The task is to locate the share of Cd replaced by Zn for which the band gap of CdSeO3 (Pnma) equals 3.99 eV, with a tolerance of 0.02 eV. All runs use r2SCAN in VASP. Before these calculations, all structures had been relaxed using PBEsol. Because the runs were restricted to 0, 25, 50, 75 and 100 %, intermediate settings are not considered here.

A first calculation is made at 100 % and gives 4.10 eV. Because the opening run at the extreme end of the range already produced a value above the target, the search could move in one direction only. At 50 % the result was 3.89 eV. According to a linear estimate from the last two runs, the target lies at about 74 %. A run at the nearest available setting, 75 %, gives 3.98 eV. With this value inside the tolerance, no further runs are needed.